**Steering WSe2 (P6_3/mmc) towards a target volume per atom through the biaxial strain in the (0001) plane**

Calculations with PET-OMAD-S+D3(BJ), run in UPET, are used to find the biaxial strain in the (0001) plane that brings the volume per atom of WSe2 (P6_3/mmc) to 18.566 Å³, allowing 0.050 Å³ either way. Only certain settings are open to the calculations here, namely -1.6, -0.8, 0, +0.8 and +1.6 %.

A first calculation at +0.8 % comes out at 19.058 Å³. Because stretching a crystal usually gives it more volume, a value that is too high points towards −0.8 %. Running that setting yields 18.600 Å³. That settles it: −0.8 % gives 18.600 Å³, close enough to 18.566 Å³, after two runs.